Change in volume per atom of CaLi2SiO4 (I-42m) as a function of pressure

The aim here is to find the pressure at which CaLi2SiO4 (I-42m) has a change in volume per atom of -8.1 %, within 0.3 %. The change in volume per atom was calculated with PET-MAD-S 1.6 in UPET. The setting can take only the values 2.5, 5, 7.5 and 10 GPa, and no other values were available for the calculations.

We started at 2.5 GPa, which gives -2.5 %. Because the first run was made at an extreme setting and its value came out too high, the search can move in one direction only. With 5 GPa, the result is -4.6 %.

The linear estimate based on the last two runs is about 9.2 GPa. At 10 GPa, the nearest setting available, the result is -8.2 %. This is within the tolerance, so the search is complete.